## Finding a crystal with the right work function among films with (100) faces that contain arsenic

We have 13 films with (100) faces that contain arsenic and want the one whose work function is 4.12 eV, within 0.07 eV. Each candidate gets its own PBEsol calculation in the unnamed plane-wave code, one after another. Here is the mean nearest-neighbour distance for each candidate, taken from earlier calculations:

```
candidate         crystal structure                     film  mean nearest-neighbour distance (Å)
LaPrMn2As2(100)                   –   8 Å, Pr at the surface                                2.508
GaNiPdAs(100)                Pmn2_1                    7.0 Å                                2.361
LaYMn2As2(100)                    –    8 Å, Y at the surface                                2.502
ScPd7As2(100)                I4/mmm                    4.0 Å                                2.482
Ga2Pd4SbAs(100)                   –   7 Å, As at the surface                                2.482
BaCu2As2(100)                I4/mmm                   10.5 Å                                2.557
Al3BiAs2(100)                 I-4m2                    6.2 Å                                2.504
Ga2AgAsSe2(100)               I-4m2                   10.0 Å                                2.443
Nb3Si3As2N(100)                   –   10 Å, N at the surface                                2.397
Nb3Si3SnAs2(100)                  –  10 Å, Sn at the surface                                2.581
CaFe2As2(100)                I4/mmm                    7.9 Å                                2.410
SrRu2As2(100)                I4/mmm                    8.3 Å                                2.555
Ba3LaAs2(100)                  Immm                    9.3 Å                                3.127
```

We lean on earlier results for films with (100) faces that contain arsenic here, which show that those with a larger mean nearest-neighbour distance mostly have a smaller work function. Our first pick is BaCu2As2(100). It comes out at 3.92 eV. The value is too low. The next choice is therefore LaPrMn2As2(100), which has a smaller mean nearest-neighbour distance of 2.508 Å, and its result is 2.90 eV. That went the wrong way: LaPrMn2As2(100) takes us further from the target, which shows the mean nearest-neighbour distance alone doesn't decide it. We keep going. Since that is too low, GaNiPdAs(100), with a smaller mean nearest-neighbour distance of 2.361 Å, is next. Result: 4.75 eV. A straight line through the last two results puts the target at a mean nearest-neighbour distance of about 2.411 Å. Among the candidates left, CaFe2As2(100) comes nearest with 2.410 Å, and it gives 4.10 eV. So this is the crystal we were looking for.